Identifying a crystal with a given mean nearest-neighbour distance among crystals of space group P3m1

The aim was to find, among 13 crystals of space group P3m1, a crystal whose mean nearest-neighbour distance equals 2.716 Å to within 0.010 Å. Each candidate was calculated in turn using r2SCAN+D3(BJ) in GPAW. The mean atomic mass of every candidate is known in advance and is given in the following table.

```json
[
  {"candidate": "MgCdPI", "mean atomic mass (u)": 73.65},
  {"candidate": "Al2Ga2Se3S", "mean atomic mass (u)": 57.80},
  {"candidate": "Mo2SeS3", "mean atomic mass (u)": 61.18},
  {"candidate": "Al2Ga6TeSe7", "mean atomic mass (u)": 72.04},
  {"candidate": "Al4Se3S", "mean atomic mass (u)": 47.11},
  {"candidate": "In4Se3S", "mean atomic mass (u)": 91.03},
  {"candidate": "Mg3HgSe2S2", "mean atomic mass (u)": 61.95},
  {"candidate": "GaSbTeSe2", "mean atomic mass (u)": 95.41},
  {"candidate": "W2TeSe2S", "mean atomic mass (u)": 114.21},
  {"candidate": "Ga4Se3S", "mean atomic mass (u)": 68.48},
  {"candidate": "Zr3TeSe5", "mean atomic mass (u)": 88.46},
  {"candidate": "AlGaTe2", "mean atomic mass (u)": 87.98},
  {"candidate": "CuBiPCl", "mean atomic mass (u)": 84.74}
]
```

Earlier data for crystals of space group P3m1 suggest that the mean atomic mass and the mean nearest-neighbour distance vary together: where the mean atomic mass is higher, the mean nearest-neighbour distance is mostly larger as well. The choice of candidates followed this pattern. For the first candidate, Al4Se3S, the calculation gave 2.412 Å. Since the value was too low, GaSbTeSe2 was calculated next, its mean atomic mass of 95.41 u being higher. The result was 2.760 Å. A linear estimate based on the two latest results puts the target near a mean atomic mass of 89.30 u. The nearest remaining candidate is Zr3TeSe5, with 88.46 u, which yielded 2.709 Å. This crystal thus satisfies the target of 2.716 Å and concludes the search.